The shortest interatomic distance of CaClF (P4/nmm) is to reach 2.332 Å, within 0.004 Å, by a suitable choice of pressure. Calculations with PBE in the unnamed plane-wave code find it. The available settings are limited to 0, 0.3, 0.7, 1.5, 3, 5, 7.5 and 10 GPa.

Start at 10 GPa: the result is 2.299 Å. So far the result is too low, and pressure usually brings the atoms closer together. This points to 3 GPa, which gives 2.347 Å. A straight line through the last two runs reaches the target at about 5.19 GPa. The nearest available setting is 5 GPa, which gives 2.332 Å. The run at 5 GPa gives 2.332 Å, close enough to 2.332 Å. That ends the search after three runs.

The following table summarizes every run described above, in order.

```
pressure (GPa)	shortest distance (Å)
10	2.299
3	2.347
5	2.332
```